At which biaxial strain in the (001) plane does the c-axis product of resistivity and mean free path of Ag (fcc) come to 8.32 ×10⁻¹⁶ Ω m²? The answer is found by calculations with PBE in Elk. A deviation of up to 0.01 ×10⁻¹⁶ Ω m² is accepted. The crystal structures were relaxed beforehand with PBEsol. The available settings are limited to -1.5, -0.75, +0.75 and +1.5 %.

At +0.75 %, the first run gives 8.38 ×10⁻¹⁶ Ω m². This value is too high. A single run does not show which direction lowers it. A second run is therefore made at +1.5 %. It gives 8.45 ×10⁻¹⁶ Ω m². The direction was wrong. A run at -1.5 %, on the opposite side, follows. The result is 8.29 ×10⁻¹⁶ Ω m². The last two results define a straight line. This line meets the target at about -0.94 %. The next run uses the nearest setting, -0.75 %, and gives 8.32 ×10⁻¹⁶ Ω m². The result is close enough to the target. The search finishes after four runs.

The table below lists all runs described above, in the order in which they were made.

```
strain (%)  c-axis product of resistivity and mean free path (×10⁻¹⁶ Ω m²)
0.75                                                                  8.38
1.5                                                                   8.45
-1.5                                                                  8.29
-0.75                                                                 8.32
```